# Finding the share of Se replaced by O that gives Zn4TeSe3 (P-43m) a target density

For Zn4TeSe3 (P-43m), we seek the share of Se replaced by O at which the density equals 5.90 g/cm³ within 0.04 g/cm³, using MACE-MPA-0 calculations in MACE. For reference, the available settings are 0, 33.3, 66.7 and 100 %, and no others.

The first run, at 0 %, gives 5.14 g/cm³. Since the first run already used the outermost setting and fell short, only one side of the range is left to try. With 66.7 %, the value comes out at 5.71 g/cm³.

A linear estimate based on the two most recent runs points to about 89 %. Running at the nearest setting, 100 %, gives 5.89 g/cm³. The result meets the target within the tolerance, which ends the search after three runs.